Finding the biaxial strain in the (0001) plane at which BN (P6_3/mmc) reaches a target strain normal to the plane

The goal is a strain normal to the plane of -0.367 % for BN (P6_3/mmc), within 0.030 %, by adjusting the biaxial strain in the (0001) plane. The runs below were done with rev-vdW-DF2 in VASP. Only the following settings can be run: -2, -1, +1 and +2 %.

The first run, at +1 %, gives 0.167 %. That is too high, and from one run alone it is not clear which way to go, so a second run is made at +2 %. It gives 0.325 %. Drawing a straight line through the last two points puts the target near -2.4 %. I used -2 %, the closest available setting, and got -0.354 %. That falls within the tolerance around the target, which ends the search.